## Crystals of two elements: a search on maximum zone-centre phonon frequency without LO shift

This page tracks a search among 11 crystals of two elements. The goal is a maximum zone-centre phonon frequency without LO shift of 757.6 cm⁻¹, give or take 30.0 cm⁻¹. Candidates are calculated one by one with r2SCAN+rVV10 in VASP. The volume per atom of every candidate is already known from earlier calculations. Here they are.

```
candidate          volume per atom (Å³)
GaN (P-6m2)                       13.16
P2Se3 (R-3m)                      20.94
CoSi2 (fluorite)                  12.45
MoTe2 (P6_3/mmc)                  25.79
Sb2Te3 (R-3m)                     32.96
ScAs (rock salt)                  20.42
MoO3 (P2_1/m)                     12.30
BN (P-6m2)                         8.78
CrSe2 (P6_3/mmc)                  18.98
MgSe (rock salt)                  20.22
TiSe2 (CdI2 type)                 22.08
```

For crystals of two elements, earlier results link volume per atom and maximum zone-centre phonon frequency without LO shift. As the volume per atom rises, the maximum zone-centre phonon frequency without LO shift usually falls. The choice follows that link.

We start with TiSe2. The result is 304.1 cm⁻¹. Too low. We move to a smaller volume per atom and try GaN (13.16 Å³). The result is 737.2 cm⁻¹. This crystal matches the target within the tolerance. The search is done.